## Finding the wanted surface energy among films with (11-20) faces

We search 11 films with (11-20) faces for a surface energy of 0.740 J/m², with a tolerance of 0.070 J/m². Candidates are calculated one by one using MACE-MPA-0 in MACE. Known values of the mean nearest-neighbour distance from earlier calculations are given for all candidates in the table below.

```
candidate         crystal structure   film  mean nearest-neighbour distance (Å)
ZrHfCN(11-20)                   R3m  6.5 Å                                 2.14
YAl2InN4(11-20)                P3m1  5.1 Å                                 1.93
SnPbTeS(11-20)                  R3m  6.6 Å                                 2.77
CoPt(11-20)                    R-3m  8.1 Å                                 2.55
Al4GaP5(11-20)                  R3m  7.8 Å                                 2.34
Ti2O(11-20)               CdI2 type  4.5 Å                                 2.01
Na6BiSb(11-20)                P-6m2  8.1 Å                                 3.09
Fe5Ni(11-20)                   R-3m  3.9 Å                                 2.35
Sr2Au2AsP(11-20)              P-6m2  4.4 Å                                 2.66
Sb(11-20)                      R-3m  8.8 Å                                 2.89
CdAs2O6(11-20)                P-31m  7.3 Å                                 1.86
```

For films with (11-20) faces, earlier results link a larger mean nearest-neighbour distance to a lower surface energy in most cases. The choice of candidates follows this rule.

We start with Ti2O(11-20) and obtain a surface energy of 1.792 J/m². The value is too high. CoPt(11-20), with a larger mean nearest-neighbour distance of 2.55 Å, comes next and gives 2.074 J/m². CoPt(11-20) went the wrong way relative to the target. The mean nearest-neighbour distance does not tell the whole story, so the search continues. Since the value is above the target, the next choice is Na6BiSb(11-20), whose mean nearest-neighbour distance is larger at 3.09 Å. The result is 0.326 J/m². The last two results, joined by a straight line, point to a mean nearest-neighbour distance near 2.96 Å. Running Sb(11-20), whose mean nearest-neighbour distance of 2.89 Å is the nearest among those left, gives 0.329 J/m². This is too low, so the next candidate has a smaller mean nearest-neighbour distance: Sr2Au2AsP(11-20), with 2.66 Å. It gives 0.727 J/m². This crystal is the one that was looked for, and the search ends.